# Screening crystals that contain arsenic by band gap

Among 10 crystals that contain arsenic, we look for one with a band gap of 0.45 eV, to within 0.02 eV. Candidates are calculated one after another with WC in FLEUR. The geometries come from an earlier relaxation with LDA.

The candidates, with their known mean atomic mass:

| candidate | structure | mean atomic mass (u) |
|---|---|---|
| RuAs2 | Pnnm | 83.6 |
| Ba2TaAsO6 | Fm-3m | 62.7 |
| InAs | zinc blende | 94.9 |
| Ga3SbAsP | Imm2 | 72.8 |
| FeAs2 | Pnnm | 68.6 |
| In4AsP3 | Pmm2 | 78.4 |
| CaAgAs | P6_3/mmc | 74.3 |
| In3SbAsP | Imm2 | 95.4 |
| TaReWAsP2 | Cm | 114.6 |
| SrAgAs | P6_3/mmc | 90.1 |

The choice is guided by earlier results for crystals that contain arsenic: in these, a higher mean atomic mass mostly comes with a smaller band gap.

The search begins with TaReWAsP2, which gives 0.00 eV.

Too low. Next is a crystal with a lower mean atomic mass, namely In3SbAsP (95.4 u), which gives 0.00 eV.

To raise the result, RuAs2 is taken next, with a lower mean atomic mass of 83.6 u. It gives 0.44 eV.

The result is within the tolerance, so this is the crystal that was looked for.